This memo tracks a search on Co2CuBiO4 (C2/m). The pressure is varied until the lattice parameter c is 4.76 Å within 0.01 Å. All runs use LDA in CP2K. The run grid is fixed at 0, 5, 10, 15 and 20 GPa. Points between these settings cannot be run.

Run 1 at 15 GPa gives 4.67 Å.

Current result: too low. From physics, pressure usually shortens the lattice parameters. So the search moves to 5 GPa. Result: 4.76 Å.

That meets the target of 4.76 Å within the tolerance. No further runs are needed.